In this example, runs with PBE0 in VASP are made at different settings of pressure until the minimum direct gap of SiGeN2O (Cc) lies within 0.020 eV of 6.397 eV. All calculations used structures previously relaxed with PBE. For this question, the available settings are 0, 2, 4 and 6 GPa only.

The search starts at 0 GPa. The result there is 5.903 eV. An extreme setting was used first, and the value it produced is below the target. Because no setting lies further out, the search proceeds inward to 2 GPa, which gives 6.083 eV. From a linear estimate based on the last two runs, the target should be reached at roughly 5.5 GPa. The nearest available setting is 6 GPa, so the next run is made there. It gives 6.389 eV. This meets the target of 6.397 eV within the tolerance. The search is complete.